Sought here is the pressure that gives ZrCdAu6Se6 (R3) a minimum direct gap of 0.49 eV within 0.04 eV. The values come from HSEsol in VASP. Relaxation of the structures had been done with PBEsol ahead of these runs. Sampling is restricted to 0, 2, 4 and 6 GPa, with nothing in between.

The search begins at 0 GPa, with a result of 1.31 eV. Too high: that was the outcome of the first run, made at the end of the available range. With the search now confined to one side, 2 GPa is tried next and gives 1.10 eV. Moving further in the same direction, a run at 4 GPa yields 0.73 eV. A straight line through the last two runs reaches the target at about 5.3 GPa. The nearest available setting, 6 GPa, gives 0.47 eV. The target of 0.49 eV is met within the tolerance, and the search is complete after four runs.

For reference, every run from the steps above is collected here, in order.

| pressure (GPa) | minimum direct gap (eV) |
|---|---|
| 0 | 1.31 |
| 2 | 1.10 |
| 4 | 0.73 |
| 6 | 0.47 |